**Searching crystals of space group R3m that contain arsenic for a wanted mean nearest-neighbour distance**

Which of 11 crystals of space group R3m that contain arsenic has a mean nearest-neighbour distance of 2.138 Å, within 0.020 Å? We calculate the mean nearest-neighbour distance with optB88-vdW in VASP 6.6.1, one candidate at a time.

The table below lists the mean atomic mass of each candidate, which is already known.

```
candidate	mean atomic mass (u)
ZnInAsSe	84
AlInAs2	73
ZnBiAsSe	107
ZnPtAs2	103
B2SbAs	55
ZnTlAsSe	106
Ga2AsN	57
ZnRuAs2	79
Ga2SbAs	84
ScZnAsSe	66
Ga2AsP	61
```

Earlier results for crystals of space group R3m that contain arsenic show that those with a higher mean atomic mass mostly have a larger mean nearest-neighbour distance as well. We use this to guide the choice among the candidates.

1. Starting with AlInAs2, we find a mean nearest-neighbour distance of 2.524 Å.
2. The result is above the target. We therefore move to a lower mean atomic mass and try B2SbAs (55 u), which gives 2.138 Å.

That makes this crystal the one we wanted, and the search is done.